The aim here is to find, among 10 crystals of four elements, one with an effective hole mass of 0.446 mₑ to within 0.070 mₑ. Each candidate gets its own optB88-vdW calculation in SIESTA 5.4.2, one after the other.

From previous calculations we know the band gap for every candidate. Here they are:

```
candidate	band gap (eV)
Ca2H2BrCl (P4mm)	4.096
Zn2Cd3HgS6 (P3m1)	0.747
Sr2SiGeN4 (I-4)	3.266
Rb2Pt3Se2S2 (Fmm2)	1.013
LiInH2F2 (R3m)	2.053
Y2SnPbO6 (R32)	0.899
Ga3InB2N6 (P3m1)	0.953
Y6ScInN8 (P2/m)	0.531
ScGaIn2O6 (R3)	2.134
AlGaInP3 (P3m1)	0.769
```

We lean on earlier results for crystals of four elements, in which a larger band gap mostly goes together with a larger effective hole mass.

Our first calculation, for Sr2SiGeN4, gives 1.384 mₑ. The result is above the target, so the next pick has a smaller band gap. That is LiInH2F2, with 2.053 eV, and it gives 0.896 mₑ. Going by a linear estimate from the last two results, the target lies at a band gap of about 0.934 eV. The best match left is Ga3InB2N6 at 0.953 eV, giving 0.648 mₑ. That is too high, so we moved to a crystal with a smaller band gap: Y6ScInN8, at 0.531 eV. It gives 0.441 mₑ. With that, we have found the crystal we wanted, and no further candidates need checking.